Selecting from crystals of space group Cmmm on the basis of minimum direct gap

To find which of 12 crystals of space group Cmmm reaches a minimum direct gap of 1.32 eV within 0.10 eV, calculations with optB88-vdW in CP2K are made candidate by candidate.

Listed below is the volume per atom of each candidate, taken from earlier calculations.

```
candidate  volume per atom (Å³)
NbSbCl8                  27.149
AuSbF4                   18.610
HfSnO4                   12.615
ZrHf3O8                  10.782
Mg5ZnO6                   9.768
SiGeO4                    8.881
Ta2O5                    13.775
TiGeO4                   10.270
NbSbF8                   14.396
HfSiO4                   10.195
AuAsF4                   16.747
AuBiF4                   19.245
```

Earlier results for crystals of space group Cmmm show that those with a larger volume per atom mostly have a smaller minimum direct gap, which guides the choice among these candidates.

For AuBiF4, the first candidate, the result is 0.36 eV. The value falls short, so the choice falls on a smaller volume per atom: NbSbF8 (14.396 Å³) yields 2.42 eV. On a straight line through the two latest results, the target lies near a volume per atom of 16.985 Å³. Among the remaining candidates, AuAsF4 (16.747 Å³) is closest and yields 0.98 eV. Taken together, the results so far and the rule guiding the search place the sought crystal at a volume per atom between 14.396 Å³ and 16.747 Å³. None of the candidates not yet computed falls in that range, so the search closes after three runs without a match. The nearest value came from AuAsF4, at 0.98 eV.